**Step by step: reaching a chosen volume per atom in NiIrSiGe (Pm) by changing the biaxial strain in the (001) plane**

Using PBE in SIESTA, we calculate the volume per atom of NiIrSiGe (Pm) at several settings of the biaxial strain in the (001) plane, looking for the one that gives 14.155 Å³ within 0.020 Å³. Runs are available at -2.25, -1.5, -0.75 and 0 % and at no other settings.

The first run, at 0 %, gives 14.256 Å³. Our current value is too high. Because stretching a crystal usually gives it more volume, the next run uses -1.5 %, and the result is 14.052 Å³.

The straight line through our last two points crosses the target near -0.74 %. Running at -0.75 %, the closest setting, gives 14.158 Å³. We are now close enough to the target of 14.155 Å³, and the search is complete after three runs.